# Li2NbBiO6 (R-3): biaxial strain in the (0001) plane needed for a given minimum direct gap

The biaxial strain in the (0001) plane is sought at which the minimum direct gap of Li2NbBiO6 (R-3) comes to 1.48 eV, to within 0.01 eV. Runs use PBEsol with GPAW. All crystal structures are those relaxed with PBE before the present runs. The entries for this crystal cover 0, +0.75, +1.5 and +2.25 % and no other settings.

At +0.75 %, the starting point, the result is 1.52 eV.

Since the result exceeds the target and a single run cannot show the direction, +2.25 % is tried next. The result is 1.43 eV.

Drawing a straight line through the last two runs puts the target near +1.42 %. The closest available setting is +1.5 %, which gives 1.48 eV.

This is within the tolerance of the target, and the search ends after three runs.